### Strain along [001] under uniaxial stress as a route to a target transverse strain in Si2SnO6 (C2)

For Si2SnO6 (C2), we seek the strain along [001] under uniaxial stress at which the transverse strain comes to 0.27 % within 0.05 %, using MACE-MPA-0 calculations in MACE. Calculations are available only at -2, -1, +1 and +2 %, so the answer must be chosen from these settings.

In the first run, at -2 %, the value obtained is 0.55 %. The value so far is too high. Since a crystal that is stretched in one direction usually shrinks across it, the next run uses +1 %, which gives -0.25 %. A straight line through the two latest results gives about -0.9 % for the target. The nearest available setting, -1 %, yields 0.27 %. The search thus ends at -1 %, with 0.27 % after three runs.

All runs discussed so far are collected in the following table in chronological order.

| strain (%) | transverse strain (%) |
|---|---|
| -2 | 0.55 |
| 1 | -0.25 |
| -1 | 0.27 |